Among 16 crystals of space group R3, I searched for one whose longitudinal speed of sound equals 4.548 km/s to within 0.100 km/s, using PET-OMAD-S calculations in UPET 0.3.1, one candidate at a time. The mean atomic mass of each candidate is already known and is listed in the following table.

\begin{tabular}{lr}
\hline
candidate & mean atomic mass (u) \\
\hline
Li7SbO6 & 19.02 \\
Li2TiMoO6 & 25.37 \\
Pd4TeSe7 & 92.17 \\
Pt4As7N & 109.90 \\
Ti3V3GaGe & 54.85 \\
Sc3Al2GaN6 & 28.55 \\
Na2TiWO6 & 37.37 \\
Al2Ga3InN6 & 38.50 \\
Li2HfMoO6 & 38.43 \\
Ba2SrAl3Si3H3 & 44.21 \\
Ta3Nb3GaPt & 135.80 \\
AlGa7As6N2 & 62.04 \\
Ru4Si3C & 62.57 \\
Ga7Sb3AsP3 & 72.94 \\
Li2ZrMoO6 & 29.70 \\
Mg2TiSiO6 & 22.06 \\
\hline
\end{tabular}

To choose among the candidates, I relied on earlier results for crystals of space group R3: in these, the longitudinal speed of sound is mostly lower where the mean atomic mass is higher. The longitudinal speed of sound of Ba2SrAl3Si3H3, the first candidate, is 5.196 km/s. Since the result exceeds the target, the next candidate has a higher mean atomic mass. I took AlGa7As6N2 (62.04 u) and obtained 4.901 km/s. The last two results, joined by a straight line, point to a mean atomic mass of about 83.38 u. Among those left, Pd4TeSe7 is closest, at 92.17 u. It yields 3.890 km/s. Drawing a straight line through the two most recent results gives a mean atomic mass of roughly 72.56 u. I therefore calculated Ga7Sb3AsP3 (72.94 u), the nearest candidate left, and obtained 4.639 km/s. This crystal is therefore the one I was looking for.